For PtSn2Se6 (P-3m1), the pressure is sought that gives a lattice parameter a of 3.8049 Å to within 0.0020 Å. Each setting is evaluated with PBE+D3(BJ) in VASP 6.6.1. Runs can be carried out at 0, 1.5, 3, 4.5 and 6 GPa, and at no other settings.

For the first run, at 1.5 GPa, the value obtained is 3.8099 Å. It is known that pressure usually shortens the lattice parameters. With the current value too high, the search therefore continues at 4.5 GPa, where the result is 3.7895 Å. The runs at 1.5 GPa and 4.5 GPa fall on either side of the target. A run at 3 GPa, between them, gives 3.7990 Å. The target 3.8049 Å falls between the results for 1.5 GPa and 3 GPa, which are adjacent settings. Both miss the tolerance. Closest: 1.5 GPa, at 3.8099 Å. A straight line between the two results crosses the target near 2.2 GPa.